The volume per atom of W2MoO9 (Cmmm) as a function of biaxial strain in the (001) plane

At which biaxial strain in the (001) plane does the volume per atom of W2MoO9 (Cmmm) come to 14.663 Å³, within 0.030 Å³? We answer this with calculations using PET-MAD-S 1.6 in UPET 0.3.1. Calculations were possible only at -2.25, -1.5, -0.75 and 0 %.

Our first run is at 0 %, and it comes out at 14.897 Å³. The value so far is too high. Since stretching a crystal usually gives it more volume, the next setting should lie on the side that corrects this, so we try -0.75 %, which gives 14.682 Å³. With this result inside the tolerance, we can stop the search.